Which of the 12 crystals of space group P2/m has an effective hole mass of 1.15 mₑ? A result within 0.05 mₑ is accepted, and the effective hole mass is obtained for each candidate separately from r2SCAN calculations in VASP.

The band gap of each candidate is known from earlier calculations and is listed in the table below.

| candidate | band gap (eV) |
|---|---|
| YScAlInN4 | 1.889 |
| Cu7AuO4 | 0.624 |
| AlInCu2O4 | 1.401 |
| Mg2ZnCd3S6 | 0.753 |
| YSc2InN4 | 1.210 |
| ScAlIn2N4 | 1.415 |
| Sc5AlN6 | 0.542 |
| SiSn3O8 | 2.215 |
| Mg4GeSnO8 | 3.934 |
| HfZn4SnO8 | 2.295 |
| HfSi3O8 | 2.350 |
| Y6ScBN8 | 0.735 |

For crystals of space group P2/m, earlier results indicate that the effective hole mass is mostly larger where the band gap is larger. This trend is used in choosing the next candidate.

The first candidate chosen is HfSi3O8. Its effective hole mass is calculated as 1.60 mₑ. A value above the target calls for a crystal with a smaller band gap. The choice falls on ScAlIn2N4 (1.415 eV), which yields 0.47 mₑ. Drawing a straight line through the two most recent results places the target near a band gap of 1.978 eV. The candidate closest to this is YScAlInN4 (1.889 eV), which yields 0.84 mₑ. A straight-line estimate gives a band gap of approximately 2.286 eV for the target. Of the candidates left, HfZn4SnO8 lies nearest, at 2.295 eV, and a value of 1.12 mₑ is found. The search is concluded here, as this crystal gives the required value.